### Setting the volume per atom of GeSiC2 (P3m1) through the pressure

Using MS0 in VASP 6.6.1, I looked for the pressure that brings the volume per atom of GeSiC2 (P3m1) to 10.948 Å³, to within 0.020 Å³. I should say that runs are possible at 0, 2, 4 and 8 GPa and at nothing in between.

At 8 GPa, the first calculation gave 10.687 Å³. The value so far is too low. Since pressure lowers the volume per atom, the next setting belongs on the side that corrects this, so I tried 4 GPa, which gives 10.864 Å³. Going by a straight line through the last two points, the target should be reached near 2.1 GPa. The nearest available setting, 2 GPa, gave 10.958 Å³. That meets the target within the tolerance, so there was no need to go further. In all, the search used three runs.